The task is to find the strain along [001] under uniaxial stress at which LiAl (Fd-3m) has a Fermi velocity of 5.89 ×10⁵ m/s, to within 0.01 ×10⁵ m/s. The calculations use PBE in the unnamed plane-wave code. Keep in mind that runs are possible only at 0, +1, +2 and +3 %.

We start at 0 % and obtain 5.64 ×10⁵ m/s. The first run used a setting at one end of the range, and its value came out too low. That leaves only settings on one side, so the next run uses +1 %, which gives 5.68 ×10⁵ m/s. We moved in the right direction, just not far enough. The next run, at +3 %, gives 5.89 ×10⁵ m/s. This is close enough to 5.89 ×10⁵ m/s, so the search is complete after three runs.